### Crystals of space group P-62m that contain sulfur screened for a given formation energy

A formation energy of −0.82 eV/atom, within 0.07 eV/atom, is looked for among 9 crystals of space group P-62m that contain sulfur. Candidates are calculated singly with PBE in CP2K.

Values of mean nearest-neighbour distance, known for each candidate from previous calculations, are summarised in the following table.

```
candidate	mean nearest-neighbour distance (Å)
Hf3Bi2S3	2.65
Re3Sb2S3	2.52
Re3S3N2	2.25
Re3As2S3	2.44
LiY3Te2S3	2.57
NaS	2.54
LiY3Se2S3	2.51
Hf3As2S3	2.58
Re3P2S3	2.36
```

Among crystals of space group P-62m that contain sulfur, a larger mean nearest-neighbour distance has mostly been found together with a lower formation energy in earlier results. The choice of the next candidate was guided by this.

For Re3As2S3, the first candidate, a formation energy of 0.27 eV/atom is calculated.

The value lies above the target, and a candidate with a larger mean nearest-neighbour distance is taken: LiY3Te2S3 (2.57 Å), which gives −1.40 eV/atom.

Following a straight line through the last two results, a mean nearest-neighbour distance of about 2.52 Å should fit. Re3Sb2S3, with 2.52 Å, is the nearest remaining and gives 0.47 eV/atom.

Fitting a straight line to the last two results gives a mean nearest-neighbour distance of about 2.55 Å. So NaS is next, at 2.54 Å. Its result is −0.85 eV/atom.

With this, the sought crystal is found, and no further candidates were calculated.